For BaCaTi2O6 (P4/mmm), which biaxial strain in the (110) plane gives a density of 4.73 g/cm³, within 0.01 g/cm³? I find out by running MACE-MPA-0 calculations in MACE 0.3.16. Keep in mind that the calculations cover just 0, +1.5, +3 and +4.5 %. Values in between were not computed.

At 0 %, the first result is 4.93 g/cm³. The value so far is too high. Since stretching a crystal usually lowers its density, I know which side to search on, and I try +3 % next. It gives 4.74 g/cm³. At +3 % I get 4.74 g/cm³, which meets the target of 4.73 g/cm³. The search took two runs.